Locating a chosen transverse speed of sound among crystals that contain aluminium

Which of 16 crystals that contain aluminium reaches a transverse speed of sound of 3.84 km/s, within 0.08 km/s? We answer by computing candidates in turn with PET-OMat-S in UPET 0.3.1.

The mean atomic mass is already known for every candidate, as listed below.

| candidate | structure | mean atomic mass (u) |
|---|---|---|
| Al3GaOs2 | C2 | 88.52 |
| Al2In4As3P3 | Cm | 69.24 |
| AlGa3SbAsP2 | Pm | 61.85 |
| InAlN2 | P-4m2 | 42.45 |
| Zr3Hf3AlSn | R3 | 119.35 |
| Al3GaIn2As6 | P3m1 | 69.15 |
| MnAlCo2 | P4_2/mmc | 49.95 |
| AlGa3P3N | Pmm2 | 42.88 |
| Ti4Al4NiCu3 | Pm | 45.73 |
| BeAl2SiN4 | I-42m | 18.39 |
| AlCuAg2 | Cm | 76.57 |
| Al9CdCoMo | P-6m2 | 42.51 |
| TiTaAl2 | P4/mmm | 70.70 |
| Al2SbAs | P3m1 | 62.66 |
| AlGaCo2 | Heusler | 53.64 |
| Zr4AlN3 | P6_3/mmc | 54.24 |

The choice of candidates follows a trend in earlier results for crystals that contain aluminium. There, a higher mean atomic mass mostly comes with a lower transverse speed of sound. The first candidate is Al3GaOs2. Its transverse speed of sound comes out as 3.12 km/s. The result is too low. We therefore pick a crystal with a lower mean atomic mass: TiTaAl2, at 70.70 u. It gives 3.11 km/s. Contrary to the trend, TiTaAl2 takes us further from the target. This shows that the mean atomic mass does not decide everything. We continue. Since the value is below the target, we try AlGaCo2, with a lower mean atomic mass of 53.64 u. This gives 3.22 km/s. Since the value is below the target, we try InAlN2, with a lower mean atomic mass of 42.45 u. This gives 3.87 km/s. This crystal is therefore the one sought, and the search ends.